**In-plane stress of InBN2 (P-4m2) as a function of biaxial strain in the (110) plane**

At which biaxial strain in the (110) plane does the in-plane stress of InBN2 (P-4m2) reach 2.27 GPa, within 0.20 GPa? Calculations with SevenNet-0 in SevenNet answer this. We can run at -1, -0.5, +0.5 and +1 %. No other settings are possible.

The search begins with a run at -0.5 %, which gives -1.24 GPa.

The current value is too low. The next setting follows from physics, because more stretching needs more tensile stress. We choose +0.5 %. It yields 1.17 GPa.

A linear estimate from the last two runs points to about +0.96 %. We run at +1 %, the closest setting available. The result is 2.31 GPa.

The result lies within the tolerance. No further runs are needed.